Which share of N replaced by As gives AlN (rock salt) a density of 4.517 g/cm³, within 0.030 g/cm³? Runs with PET-OMAD-S in UPET 0.3.1 settle it. Calculations can be done at 0, 25, 50, 75 and 100 % and at no other setting.

A run at 100 % yields 4.698 g/cm³. Starting at the extreme setting left a value that is too high. Every remaining setting lies on one side. The next run uses 50 % and gives 4.354 g/cm³. A straight line through the two latest runs points to about 74 %. The run at 75 %, closest to it, gives 4.520 g/cm³. The result lies within the tolerance, so no further run is needed.